Suppose we want the mean nearest-neighbour distance of Ti8CN3 (C222) to be 2.0407 Å, within 0.0010 Å. At which pressure does this happen? We find out through calculations with PET-OMAD-S, run in UPET. Only 0, 4, 8 and 12 GPa are available as settings for the runs, and any answer must be chosen from among them.

The first run is made at 12 GPa and gives a value of 2.0110 Å. With a value that is too low, we can use what physics tells us to pick the next setting. In this case pressure usually brings the atoms closer together, which points toward 8 GPa, and that setting gives 2.0202 Å. The last two runs define a straight line that crosses the target at around -0.9 GPa. At 0 GPa, the closest setting to that, the result is 2.0406 Å. That result is close enough to the target, 2.0407 Å, and the search ends after three runs.